Which of the point defects in crystals that contain magnesium comes closest to a target substitution energy?

Which of 10 point defects in crystals that contain magnesium has a substitution energy of 3.7 eV, within 0.3 eV? The substitution energy is calculated with MACE-MPA-0 in MACE 0.3.16, one candidate at a time.

Before the search, we gather the change in volume per atom of each candidate from earlier calculations into a table.

| candidate | crystal structure | defect | change in volume (%) |
|---|---|---|---|
| MgRh2O4 | spinel | Zn-doped, cell of 28 atoms | -0.1 |
| KMgF3 | cubic perovskite | Ga-doped, cell of 40 atoms | 1.4 |
| MgB2 | P6/mmm | Cd-doped, cell of 24 atoms | 1.7 |
| Mg2ZnCdSe4 | I-42m | I-doped, cell of 32 atoms | 1.5 |
| Mg2Zr3O8 | P6_3mc | Bi-doped, cell of 26 atoms | 2.5 |
| MgZnO2 | R-3m | Al-doped, cell of 28 atoms | -0.2 |
| MgRh6P4 | P-6m2 | O-doped, cell of 33 atoms | 0.3 |
| MgZn3Hg2S6 | Cm | Ga-doped, cell of 24 atoms | 0.0 |
| MgZn2O3 | P-3m1 | Ag-doped, +3% biaxial strain in the (0001) plane, cell of 24 atoms | 1.6 |
| MgScGaO4 | R3m | Al-doped, cell of 28 atoms | -0.1 |

We can be guided by a trend seen before in point defects in crystals that contain magnesium: those with a larger change in volume per atom mostly have a higher substitution energy. Our first choice is Zn-doped MgRh2O4, which gives 2.4 eV. Since the value is too low, we look for a larger change in volume per atom. O-doped MgRh6P4, at 0.3 %, gives 3.6 eV. This is the crystal we were looking for, so the search ends after two runs.